The question is at which biaxial strain in the (001) plane the in-plane stress of Si2GeSn (P-4m2) reaches 2.26 GPa, within 0.30 GPa. I answer it with LDA calculations in GPAW. My calculations are restricted to the settings -2, -1, +1 and +2 %, so I cannot evaluate any value in between.

At -1 %, the first calculation yields -1.32 GPa.

The result so far is too low. Since more stretching needs more tensile stress, I move to +2 %, which gives 2.32 GPa. That meets the target of 2.26 GPa within the tolerance, and the search ends after two runs.